**Finding the pressure that gives OsAsP (Pmn2_1) the wanted lattice parameter c**

This entry searches for the pressure at which the lattice parameter c of OsAsP (Pmn2_1) is 6.0057 Å, allowing 0.0030 Å. PBEsol calculations in GPAW supply the values. Runs are possible only at the following settings: 0, 2, 4, 6 and 8 GPa.

Starting at 0 GPa, the calculation gives 6.0363 Å. The value so far is too high. Since pressure usually shortens the lattice parameters, the next run moves to 2 GPa, which gives 6.0202 Å. A straight line through the last two runs reaches the target at about 3.8 GPa. The nearest available setting is 4 GPa, which gives 6.0048 Å. The target of 6.0057 Å is now met within the tolerance, so the search ends after three runs.